## Selecting among crystals that contain indium by maximum zone-centre phonon frequency without LO shift

The candidates are 12 crystals that contain indium, and the target is a maximum zone-centre phonon frequency without LO shift of 898 cm⁻¹, within 6 cm⁻¹. Calculations with r2SCAN+D3(BJ) in VASP treat them one at a time. For each candidate, the bulk modulus is known from earlier calculations and appears in the following table.

| candidate | structure | bulk modulus (GPa) |
|---|---|---|
| In2TeSe | R3m | 23.80 |
| GaInSb2 | P3m1 | 48.67 |
| InBN2 | P-4m2 | 225.84 |
| In3Sb2P | Imm2 | 52.10 |
| InSe | R3m | 26.38 |
| In3As2P | Imm2 | 63.08 |
| Al3InSb2As2 | Amm2 | 62.58 |
| InTe | P6_3/mmc | 22.88 |
| InAs | wurtzite | 59.41 |
| In2TeSe | P6_3mc | 23.84 |
| AlGaIn2Sb4 | P3m1 | 49.58 |
| InSb | zinc blende | 45.55 |

Within crystals that contain indium, those with a higher bulk modulus have mostly shown a higher maximum zone-centre phonon frequency without LO shift in earlier results, and the selection follows this rule.

For AlGaIn2Sb4, the first candidate, the result is 317 cm⁻¹. A value that is too low calls for a higher bulk modulus, so InBN2, whose bulk modulus is 225.84 GPa, is calculated next, giving 900 cm⁻¹. This crystal meets the target of 898 cm⁻¹, so the search ends after two runs.